Which of 11 crystals that contain titanium has an effective electron mass of 0.50 mₑ, within 0.05 mₑ? The effective electron mass is calculated with r2SCAN in VASP, one candidate at a time. Relaxation of the structures had been done with PBEsol in advance.

For the candidates, earlier calculations provide the band gap listed here.

| candidate | band gap (eV) |
|---|---|
| SrY2TiO6 (R32) | 2.50 |
| Ti3SnO8 (P-4) | 4.18 |
| CaZrTiPbO6 (P4mm) | 2.37 |
| Ti3SnSe8 (P-4) | 1.15 |
| TiO2 (P6_222) | 3.85 |
| Li4Ti2SiSnO10 (P-4m2) | 3.90 |
| TiSn3S8 (R-3m) | 0.78 |
| Ca3ZrTi2O9 (P-3m1) | 2.78 |
| Mg2TiO4 (Imma) | 3.15 |
| Ca2TiSnO6 (Amm2) | 3.19 |
| TiO2 (P3_221) | 3.89 |

For crystals that contain titanium, earlier results indicate that the effective electron mass is mostly larger where the band gap is larger, which informs the choice of candidate.

The first candidate is TiO2 (P3_221), with an effective electron mass of 1.20 mₑ.

CaZrTiPbO6 follows, as its band gap of 2.37 eV is smaller and the last result was too high. The result is 0.84 mₑ.

Drawing a straight line through the last two results points to a band gap of about 0.93 eV. TiSn3S8, with 0.78 eV, is nearest among those left and gives 0.53 mₑ.

Here the result falls within the tolerance, identifying this crystal as the one looked for.